Which of 10 crystals that contain phosphorus has an elastic constant C33 of 109.5 GPa, within 8.0 GPa? To answer this, PBE+D4 calculations are run in CP2K 2026.2 on one candidate after another.

The following table collects the formation energy of every candidate, taken from earlier calculations.

```
candidate          formation energy (eV/atom)
BP (wurtzite)                          -0.506
AlGa2As2P (I-4m2)                      -0.382
In3AsP2 (I-4m2)                        -0.190
In3SbP2 (P3m1)                         -0.109
In4SbAsP2 (P-4m2)                      -0.127
GaBP2 (R3m)                            -0.197
Al2SbP (P-4m2)                         -0.276
Al2AsP (R3m)                           -0.509
Al3AsP2 (I-4m2)                        -0.548
AlIn2Sb2P (P3m1)                       -0.116
```

Earlier results suggest a useful rule for crystals that contain phosphorus: where the formation energy is higher, the elastic constant C33 is mostly lower. The search followed this rule in choosing candidates.

The first candidate is In3AsP2, and its elastic constant C33 comes out as 86.6 GPa. Since the result lies below the target, the next candidate should have a lower formation energy. This is Al2SbP, with -0.276 eV/atom, and its calculation gives 101.3 GPa. As this is below the target, the next candidate is BP, whose formation energy of -0.506 eV/atom is lower. Its calculation yields 478.3 GPa. This is too high, so a crystal with a higher formation energy is tried next: AlGa2As2P, whose formation energy is -0.382 eV/atom. It gives 112.8 GPa. This value meets the target within the tolerance, so this crystal is the one being looked for.